Which of 12 films that contain magnesium reaches a surface energy of 1.45 J/m² within 0.08 J/m²? We answer this by calculating each candidate in turn with PBE in the unnamed code.

From earlier calculations, the mean nearest-neighbour distance of each candidate is known:

| candidate | crystal structure | film | mean nearest-neighbour distance (Å) |
|---|---|---|---|
| MgZnO2(100) | Cmmm | 15.7 Å | 1.9430 |
| Mg2ZnO3(001) | Immm | 4.5 Å | 2.0955 |
| MgZnSe2(11-20) | R3m | 8.3 Å | 2.4638 |
| MgTe(001) | rock salt | 11.9 Å | 2.8788 |
| MgGeN2(11-20) | P3m1 | 8.1 Å | 1.8715 |
| MgSnO3(11-20) | R-3 | 10.7 Å | 2.0320 |
| MgHgTeSe(11-20) | R3m | 11.2 Å | 2.6686 |
| MgSiO3(001) | C2/m | 11.1 Å | 1.7026 |
| MgGeP2(010) | Pna2_1 | 16.3 Å | 2.3708 |
| Mg2ZnHgO4(010) | Amm2 | 15.9 Å | 1.9947 |
| MgHgS2(110) | P4/mmm | 10.9 Å | 2.6371 |
| LaMg(110) | CsCl type | 16.8 Å | 3.3921 |

The search draws on earlier results for films that contain magnesium, in which the surface energy is mostly lower where the mean nearest-neighbour distance is larger.

The first candidate is MgGeN2(11-20), and its surface energy comes out as 1.06 J/m². Since the value lies below the target, we choose a smaller mean nearest-neighbour distance and calculate MgSiO3(001) (1.7026 Å), which gives 1.44 J/m². The search therefore ends with this crystal after two runs.